We want the ionisation energy of ZnH2O2 (single layer) to equal 5.04 eV, within 0.01 eV. The setting we vary is the biaxial strain in its plane. Each run is an HSE06 calculation in the unnamed plane-wave code. The crystal structures were relaxed before these calculations. This was done with another method, PBEsol. Keep in mind that only a few settings are available. They are 0, +0.5, +1 and +2 %.

The first run is at 0 %. It gives 5.01 eV. A result that is too low at the outermost setting leaves only one direction open. The subsequent run therefore used +1 %, for which the value was 5.08 eV. Draw a straight line through the last two runs. It reaches the target at about +0.43 %. The nearest available setting is +0.5 %, which gives 5.04 eV. This value lies within the tolerance. The search ends after three runs.